The aim is to find the biaxial strain in the (0001) plane at which ZnAl3GaCdO8 (R3m) has a band gap of 2.807 eV to within 0.008 eV, using PBEsol in the unnamed plane-wave code. The settings open to us are limited to -1.5, -0.75, 0, +0.75 and +1.5 %.

A first calculation at -1.5 % yields 2.869 eV. Starting from an extreme setting gave a value above the target. That leaves only the settings on one side, and -0.75 % comes next, at 2.857 eV. The last two points, joined by a straight line, meet the target at about +2.38 %. We used +1.5 %, the nearest setting, which gives 2.714 eV. A straight line through the last two runs reaches the target at about +0.04 %. The nearest available setting is 0 %, which gives 2.840 eV. The target is enclosed by 0 % and +1.5 %. A run at +0.75 %, between them, yields 2.812 eV. That meets the tolerance, and the search finishes after five runs.